Calculations with r2SCAN, performed in VASP, are used to locate the pressure at which Y2Sc2AlN5 (R3m) has a minimum direct gap of 1.44 eV, within 0.01 eV. All structures entered the calculations already relaxed, the relaxation having been done with PBEsol. Calculations are available only at the following settings: 0, 5, 10, 15 and 20 GPa.

The first run, at 20 GPa, gives 1.26 eV.

With the extreme setting of the first run giving too low a result, every remaining candidate lay on a single side of it. Of these, 10 GPa was tried next, and the calculation returned 1.38 eV.

The two latest results, joined by a straight line, suggest about 5.0 GPa. At 5 GPa, the closest available value, the calculation gives 1.44 eV.

This meets the target within the tolerance, and three runs were needed in all.